## Target mean nearest-neighbour distance for CdF2 (fluorite): search over pressure

The aim is to find the pressure at which the mean nearest-neighbour distance of CdF2 (fluorite) reaches 2.265 Å, within 0.003 Å. This is determined by calculations with PET-OMAD-S in UPET 0.3.1. Calculations are available only at the following settings: 0, 4, 8 and 12 GPa.

A first calculation at 0 GPa gives 2.334 Å. It is known that pressure usually brings the atoms closer together. As the value was too high, the search moved to 8 GPa, and the result was 2.285 Å. From a straight line through the two latest runs, the target lies at about 11.3 GPa. The nearest setting available is 12 GPa. It gives 2.266 Å. This lies within the tolerance of the target value, and the search ends here.

The following table summarizes every run described in the text, in the sequence in which it was performed.

```json
[
  {"pressure (GPa)": 0, "mean nearest-neighbour distance (Å)": 2.334},
  {"pressure (GPa)": 8, "mean nearest-neighbour distance (Å)": 2.285},
  {"pressure (GPa)": 12, "mean nearest-neighbour distance (Å)": 2.266}
]
```